Calculations with PBE in CP2K are used to find at which pressure the maximum zone-centre phonon frequency without LO shift of NiAu3 (Cu3Au type) comes to 183.33 cm⁻¹, within 1.00 cm⁻¹. Only the settings 0, 2, 4, 6 and 8 GPa can be used.

A first calculation at 2 GPa yields 172.65 cm⁻¹. This is too low. One run does not show which way to go, so a second run is made at 0 GPa. It gives 166.83 cm⁻¹. A straight line through the last two runs reaches the target at about 5.7 GPa. The nearest available setting is 6 GPa. It gives 183.00 cm⁻¹. This is within the tolerance, so the search ends.